Using GPAW 26.7.0 and PBE, the Debye temperature of 9 crystals of space group P3m1 is calculated one candidate at a time until a value of 367 K within 10 K is found. Values of mean nearest-neighbour distance from earlier calculations are available for all candidates. They are given below.

| candidate | mean nearest-neighbour distance (Å) |
|---|---|
| Al3As2P | 2.4329 |
| TaSiC2 | 1.9728 |
| Al3SbAsP | 2.4739 |
| MgZnBeTe3 | 2.5862 |
| Hg3TeSeS | 2.7008 |
| Cd3TeSeS | 2.6661 |
| Zn3TeSeS | 2.4661 |
| Si3Sn | 2.4383 |
| Li3LaSeC | 2.3944 |

For crystals of space group P3m1, earlier results indicate that the Debye temperature is mostly lower where the mean nearest-neighbour distance is larger. Candidates are chosen accordingly. The search starts with Al3As2P, which gives 423 K. As the last value lies above the target, MgZnBeTe3, with a larger mean nearest-neighbour distance of 2.5862 Å, follows. It yields 226 K. The last two results, joined by a straight line, point to a mean nearest-neighbour distance of about 2.4765 Å. The candidate Al3SbAsP, with 2.4739 Å, lies closest and gives 371 K. This result is close enough to 367 K, and the crystal is taken as the one sought. In total, three runs were made.